The search covers 8 crystals that contain oxygen and seeks a refractive index of 2.134, within 0.050, using PBE+D3(BJ)-ATM in the unnamed plane-wave code for one candidate after another. Earlier calculations provide the band gap of every candidate. The table shows these values.

| candidate | band gap (eV) |
|---|---|
| TiO2 (P4_2/mnm) | 1.9 |
| As2O3 (P-3m1) | 0.8 |
| ZrSnO3 (R3m) | 2.8 |
| SiO2 (P3_121) | 5.8 |
| La2O3 (P-3m1) | 3.9 |
| GeO2 (rutile) | 1.4 |
| Y2O3 (P-3m1) | 4.2 |
| KSrCO3F (P-6m2) | 4.2 |

The search relies on a trend from earlier results for crystals that contain oxygen: where the band gap is larger, the refractive index is mostly lower. Starting with SiO2, the search obtains 1.582. The result falls short of the target. The search moves to a smaller band gap and takes Y2O3 (4.2 eV), which gives 2.106. With this match, the search concludes after two runs.